To locate the strain along [001] under uniaxial stress that brings the transverse strain of KLaSn2O6 (P4/mmm) to −0.42 % (tolerance 0.08 %), we carried out a series of PBEsol calculations with VASP 6.6.1. Calculations are available only at the following settings: -3, -1.5, +1.5 and +3 %.

At −3 %, the calculation gives 0.77 %. Because a crystal that is stretched in one direction usually shrinks across it, a value that is too high indicates on which side the target lies. The next run was therefore made at −1.5 % and yielded 0.38 %. From a linear estimate based on the last two runs, the target should be reached near +1.6 %. The run at +1.5 %, the nearest available setting, gives −0.37 %. This lies within the tolerance of the target value, and the search therefore stops here.